### Finding the thickness of a film with (110) faces that gives ZnBeO2 (I-42d) a chosen ionisation energy

Our goal: tune the thickness of a film with (110) faces until the ionisation energy of ZnBeO2 (I-42d) comes to 6.125 eV, to within 0.004 eV. Each run is a PBE calculation done in SIESTA. The settings we can run are 4.6, 6.1, 7.6 and 9.1 Å, and those are the only ones available to us.

The first run is at 4.6 Å, and it gives 6.076 eV.

Starting at the edge of the available settings gave a value below what we want. Nothing lies past that edge, so the search can only continue inward, with 6.1 Å. That run gives 6.127 eV.

The answer is 6.1 Å, with 6.127 eV. That makes two runs altogether.